A search of films that contain indium for a specified surface energy

We search among 13 films that contain indium for a crystal with a surface energy of 1.39 J/m², within 0.05 J/m². We calculate the surface energy for one candidate at a time with PET-OMat-S in UPET. The table below gives the mean nearest-neighbour distance of every candidate from earlier calculations.

<table>
<tr><th>candidate</th><th>crystal structure</th><th>film</th><th>mean nearest-neighbour distance (Å)</th></tr>
<tr><td>VInC2(10-10)</td><td>P6_3mc</td><td>11.8 Å</td><td>1.9521</td></tr>
<tr><td>AgInTe2(11-20)</td><td>R3m</td><td>9.3 Å</td><td>2.7705</td></tr>
<tr><td>AlIn4N5(110)</td><td>C2/m</td><td>12.1 Å</td><td>2.1292</td></tr>
<tr><td>InSn(010)</td><td>C2/m</td><td>11.3 Å</td><td>3.0502</td></tr>
<tr><td>Ga2In3(100)</td><td>I4/mmm</td><td>6.9 Å</td><td>2.9830</td></tr>
<tr><td>MnInCu4(10-10)</td><td>P6_3mc</td><td>8.4 Å</td><td>2.5492</td></tr>
<tr><td>InSb(010)</td><td>Pmmn</td><td>6.0 Å</td><td>3.0469</td></tr>
<tr><td>In2O3(100)</td><td>Pbcn</td><td>8.0 Å</td><td>2.1156</td></tr>
<tr><td>InNiCu(11-20)</td><td>P3m1</td><td>8.7 Å</td><td>2.5697</td></tr>
<tr><td>Al4InAs2P3(010)</td><td>Cm</td><td>6.0 Å</td><td>2.3959</td></tr>
<tr><td>GaInN2(010)</td><td>Cm</td><td>5.0 Å</td><td>1.9648</td></tr>
<tr><td>ThInNi(10-10)</td><td>P-62m</td><td>12.5 Å</td><td>2.7982</td></tr>
<tr><td>Ga2InBi3(100)</td><td>I-4m2</td><td>4.6 Å</td><td>2.7991</td></tr>
</table>

The choice of candidates follows a trend seen in earlier results for films that contain indium. In these, a larger mean nearest-neighbour distance usually comes with a lower surface energy.

The search begins with InSb(010), which yields 0.20 J/m². This is too low, so we turn to a crystal with a smaller mean nearest-neighbour distance: In2O3(100), with a mean nearest-neighbour distance of 2.1156 Å, gives 0.98 J/m². A smaller mean nearest-neighbour distance should raise the result, so we calculate VInC2(10-10), with 1.9521 Å, and find 1.39 J/m². With this result inside the tolerance, the search identifies this crystal and concludes after three runs.